Selection by electron affinity from single layers that contain chlorine

Candidates are taken from 9 single layers that contain chlorine and calculated one by one with VASP 6.6.1 at the r2SCAN+rVV10 level, until one has an electron affinity within 0.10 eV of 2.91 eV. All structures had been relaxed beforehand using PBE+D3(BJ).

Earlier calculations give the following band gap for each candidate.

| candidate | band gap (eV) |
|---|---|
| HfNCl | 2.6 |
| InClO | 3.2 |
| MgCl2 | 7.0 |
| AlCl3 | 6.3 |
| VClO | 0.2 |
| VCl3 | 0.6 |
| Mg2BrCl3 | 6.5 |
| LiBiCl4 | 3.3 |
| CdCl2 | 4.6 |

For single layers that contain chlorine, earlier results indicate that the electron affinity is mostly smaller where the band gap is larger. Candidates are selected accordingly.

The search starts with VClO, which gives 5.43 eV. The value is too high. CdCl2, whose band gap is larger at 4.6 eV, is calculated next and gives 3.76 eV. A straight line through the last two results puts the target at a band gap of about 6.8 eV. Of the candidates left, MgCl2 comes nearest, at 7.0 eV, and it gives 1.64 eV. Fitting a straight line to the last two points gives a band gap of about 5.6 eV. AlCl3, at 6.3 eV, is the nearest match left. It yields 2.02 eV. Status: no match. Expected band gap range, from the results so far and the search rule: 4.6 eV to 6.3 eV. Untried candidates in that range: none. Closest result: CdCl2, with 3.76 eV.